**Which of the crystals of four elements reaches a given volume per atom**

This part of the data set asks which of 10 crystals of four elements has a volume per atom of 11.021 Å³, within 0.500 Å³. The volume per atom is calculated for one candidate at a time with r2SCAN in the unnamed plane-wave code.

The table below lists the mean atomic mass of each candidate, which was known before the search began.

| candidate | mean atomic mass (u) |
|---|---|
| K2ZnCdAs2 (P-6m2) | 67.6 |
| Al3NiRhRu (P4mm) | 57.3 |
| Sc4InBP6 (P3m1) | 40.9 |
| Ba3In2Cl2O5 (I4/mmm) | 66.0 |
| Cd2GeSnO6 (R3) | 51.2 |
| AlIn3AsN3 (P3m1) | 61.0 |
| LiInSeS (I2_12_12_1) | 58.2 |
| AlCo2Ni2Si7 (Fmm2) | 38.2 |
| Ga4As2PN (R3m) | 59.2 |
| Mg3ZnC4N8 (R-3m) | 18.6 |

Among crystals of four elements, earlier results suggest that a higher mean atomic mass mostly goes with a larger volume per atom. The search uses this to choose the next candidate.

The first candidate is AlIn3AsN3, and its volume per atom comes out as 17.078 Å³. Too high, so the next choice is Sc4InBP6, whose mean atomic mass is lower (40.9 u). The result is 22.516 Å³. Against the rule of thumb, the result moved away from the target with Sc4InBP6. The mean atomic mass does not account for everything, so the search goes on. To bring the result down, the search picks a crystal with a lower mean atomic mass: Mg3ZnC4N8 (18.6 u). It gives 10.790 Å³. It matches the target of 11.021 Å³, so the search ends here.